Dependence of the density of HfGe2 (fluorite) on the pressure

To determine the pressure at which HfGe2 (fluorite) attains a density of 8.29 g/cm³, within 0.04 g/cm³, a series of PBEsol calculations was carried out in the unnamed code. Calculations are available only at -2, -1, 0, 1.8, 2.1, 4.2, 4.5, 9, 18, 30, 45 and 60 GPa, so the search is confined to these settings.

The first calculation, at 0 GPa, gives 8.37 g/cm³.

Because pressure raises the density, a result that is too high points to the side of the range where −2 GPa lies, and the run at that setting gave 8.17 g/cm³.

According to a linear estimate from the last two runs, the target lies near −0.80 GPa. At −1 GPa, the nearest setting available, the calculation yields 8.27 g/cm³.

That result falls within the tolerance, which brought the search to an end.

The complete series of runs, in the order in which it was carried out, is given in the following table.

<table>
<tr><th>pressure (GPa)</th><th>density (g/cm³)</th></tr>
<tr><td>0</td><td>8.37</td></tr>
<tr><td>−2</td><td>8.17</td></tr>
<tr><td>−1</td><td>8.27</td></tr>
</table>